For Si2GeC (Pm), what pressure gives a lattice parameter a of 5.770 Å within 0.003 Å? Calculations with PBEsol, done in VASP 6.6.1, will tell us. The calculations can only be run at the following settings: 0, 1.5, 3 and 4.5 GPa.

To start, we try 1.5 GPa, which gives 5.750 Å. The result so far is too low. Since pressure usually shortens the lattice parameters, the next setting should lie on the side that corrects this, so we ran 0 GPa, which gave 5.771 Å. This meets the target within the tolerance, and the search stops here. All together, two runs were made.